Matching a target formation energy within crystals that contain arsenic

Target: a formation energy of -0.166 eV/atom, within 0.010 eV/atom. Candidates: 11 crystals that contain arsenic. Each is calculated in turn with PBEsol+D3 in GPAW. The mean atomic mass is available for all candidates. The table shows it.

| candidate | mean atomic mass (u) |
|---|---|
| Al3AsP2 (Cm) | 36.3 |
| MgSiAs2 (P3m1) | 50.6 |
| MgPbAs2 (P3m1) | 95.3 |
| AlSbAs2 (P-4m2) | 74.6 |
| AlGaSbAs (R3m) | 73.3 |
| In2BiAs (P-4m2) | 128.4 |
| Al2Ga4As5P (P1) | 61.5 |
| AlGa2As3 (Cc) | 65.2 |
| ZnBeSn2As4 (I-42m) | 76.4 |
| ZnSnAs2 (I-42d) | 83.5 |
| AlGaAsP (R3m) | 50.7 |

Earlier results for crystals that contain arsenic show a trend. Those with a higher mean atomic mass mostly have a higher formation energy. This guides the choice of candidates.

Run 1: MgPbAs2. Result: -0.082 eV/atom. Too high. The next pick is ZnSnAs2, whose mean atomic mass is lower, at 83.5 u. It gives -0.157 eV/atom. Its value meets the target of -0.166 eV/atom within the tolerance. The search stops with this crystal.